For SiO2 (C222_1), the band gap depends on biaxial strain in the (001) plane. Which value gives 6.311 eV, within 0.010 eV? rSCAN calculations in GPAW 26.7.0 decide. The geometry was not relaxed here. That step used r2SCAN beforehand. For this search, the available settings are -2, -1, 0, +1 and +2 %. Values in between cannot be calculated.

We start at 0 %. The result is 6.343 eV. That is too high. One run does not show which way to go. So a second run follows at −2 %. It gives 6.405 eV.

Next comes a linear estimate. The last two runs point to about +1.0 %. At +1 %, the closest setting, the result is 6.293 eV. The search ends without a match. Settings 0 % and +1 % are neighbours, and 6.311 eV falls between their results. Both miss the tolerance. Of the two, +1 % comes closest at 6.293 eV. Linear interpolation puts the target near +0.6 %.